Among 10 crystals of space group P3m1 that contain phosphorus, a crystal with a minimum optical phonon frequency of 39.2 cm⁻¹ (tolerance 2.0 cm⁻¹) is sought. Candidates are calculated one after the other with PET-MAD-S 1.6 using UPET 0.3.1. For each candidate, the bulk modulus from earlier calculations is given in the table below.

```
candidate  bulk modulus (GPa)
AlB5As2P4                 129
Al2In4PN5                 133
Ga3P2N                    101
Al3SbAsP                   64
Ga4Sb2AsP                  58
AlGaSbP                    60
In3SbP2                    56
Al4Sb2AsP                  61
In3SbAsP                   53
In4Sb2AsP                  50
```

Among crystals of space group P3m1 that contain phosphorus, those with a higher bulk modulus have mostly been found to have a higher minimum optical phonon frequency as well. The choice is guided accordingly.

A first calculation is made for Ga4Sb2AsP, giving 43.0 cm⁻¹. As the value lies above the target, In4Sb2AsP is selected, having a lower bulk modulus of 50 GPa. It gives 32.3 cm⁻¹. A straight line through the last two results puts the target at a bulk modulus of about 55 GPa. Of the candidates left, In3SbP2 comes nearest, at 56 GPa. It gives 39.5 cm⁻¹. The search is ended here, since this crystal is the one sought. It was found after three runs.